## Finding a crystal with a target band gap among crystals of space group C2/m that contain oxygen

We want to find which of 9 crystals of space group C2/m that contain oxygen has a band gap of 2.6 eV, within 0.1 eV. We calculate the band gap for one candidate at a time with LDA in ABINIT. The crystal structures come from an earlier relaxation with PBE. Before the search, we collect the known mean atomic mass of every candidate in a table.

```
candidate  mean atomic mass (u)
Sr2HfPbO6                  65.7
In2O3                      55.5
Sc2O3                      27.6
Sr2HfRuO6                  55.1
Al2O3                      20.4
Ga2O3                      37.5
Li2CoRhO4                  30.0
ZrTiO4                     33.8
TiO2                       26.6
```

The choice follows a trend from earlier results. In crystals of space group C2/m that contain oxygen, the band gap is mostly smaller when the mean atomic mass is higher.

For the first candidate, Li2CoRhO4, we obtain 0.8 eV.

With the result below the target, we turn to a lower mean atomic mass. The candidate TiO2 has a mean atomic mass of 26.6 u and gives 2.7 eV.

The search stops here, after two runs, because this crystal meets the target closely enough.